# The uniaxial strain along x at which AlN (wurtzite) reaches a chosen band gap

For AlN (wurtzite), the aim was to find the uniaxial strain along x at which the band gap reaches 4.36 eV, to within 0.02 eV. The calculations were made with PBEsol in the unnamed plane-wave code. As it stands, we can compute results at -3, -2.4, -1.2, -0.6 and 0 % and at no other settings.

The first run, at 0 %, gave 4.09 eV. -0.6 % was tried next, because the first run, made at the end of the range of settings, gave a value that was too low and left candidates on one side only. It gave 4.16 eV.

A linear estimate based on the last two runs gives about -2.31 %, so I took the nearest available setting, -2.4 %. It gave 4.36 eV. As this is within the tolerance, no further runs were needed. The search took three runs in total.